## Searching crystals of space group Pm for a wanted minimum direct gap

We have 10 crystals of space group Pm. We want one with a minimum direct gap of 3.9 eV, give or take 0.1 eV. Each candidate is calculated in turn with r2SCAN in VASP 6.6.1.

Previous calculations already give one property for each candidate. That property is the mean nearest-neighbour distance. The table shows it.

| candidate | mean nearest-neighbour distance (Å) |
|---|---|
| Zr3SiGe2N8 | 1.88 |
| ScAl3N4 | 1.90 |
| Sc2AlIn3N6 | 2.22 |
| Si3Ge3N8 | 1.77 |
| ScIn3N4 | 2.13 |
| TaVO5 | 1.82 |
| GaInAsP | 2.45 |
| ScGa3N4 | 1.96 |
| Hf3SiGe2N8 | 1.87 |
| MgCdPb2O4 | 2.08 |

We know something from earlier results. In crystals of space group Pm, the minimum direct gap is mostly smaller when the mean nearest-neighbour distance is larger. The search uses this. The search begins with GaInAsP, which gives 0.7 eV. We are below the target. We pick a crystal with a smaller mean nearest-neighbour distance. That is Hf3SiGe2N8, with 1.87 Å, and it gives 2.5 eV. The result is too low. Si3Ge3N8 has a smaller mean nearest-neighbour distance, namely 1.77 Å. It comes out at 3.9 eV. This crystal is the one sought. The search took three runs.